# The mean nearest-neighbour distance of TaAl5CuMo (P4/mmm) as a function of the biaxial strain in the (001) plane

Using SevenNet 0.13.0 with SevenNet-0, we search for the biaxial strain in the (001) plane at which the mean nearest-neighbour distance of TaAl5CuMo (P4/mmm) comes to 2.688 Å within 0.004 Å. The calculations are limited to a fixed set of settings, namely -3, -2, -1 and 0 %.

The search begins at 0 %, with a result of 2.715 Å.
So far the value is too high. Since stretching a crystal usually moves its atoms apart, the next run moves to the side that this points to, with −1 %, and gives 2.688 Å.
This run meets the target. At −1 % we obtain 2.688 Å, and the search ends after two runs.